The question here is at which biaxial strain in the (001) plane the in-plane stress of GaP (zinc blende) comes to -1.1 GPa, to within 0.2 GPa. Calculations with PET-OMAD-S in UPET are used to find it. For this question, results are available only for -1.6, -0.8, +0.8 and +1.6 %.

We start with +1.6 % and obtain 1.8 GPa. The result is too high. Physics helps with the next choice here: more stretching needs more tensile stress. Following this, we move to +0.8 %, which gives 0.9 GPa. A straight line through the last two runs reaches the target at about -0.98 %. The nearest setting available is -0.8 %, which gives -1.0 GPa. Since this falls within the tolerance, the search ends after three runs.